Step by step: setting the mean nearest-neighbour distance of Mg6AlSn (P-6m2) with the biaxial strain in the (11-20) plane

We look for the biaxial strain in the (11-20) plane at which Mg6AlSn (P-6m2) has a mean nearest-neighbour distance of 3.093 Å. A result within 0.003 Å of this counts as a match. All runs use SevenNet-l3i5 in SevenNet 0.13.0. To answer this, we work with a short list of settings: 0, +0.75, +1.5 and +2.25 %. No other settings can be used for the runs.

To start, we run the calculation at 0 %. It gives 3.107 Å.

A value that is too high at an extreme setting narrows the search a good deal: only the settings on one side are left. Following this, we move on to +0.75 %. The calculation gives 3.094 Å. With 3.094 Å at +0.75 %, we have met the target of 3.093 Å. The search took two runs.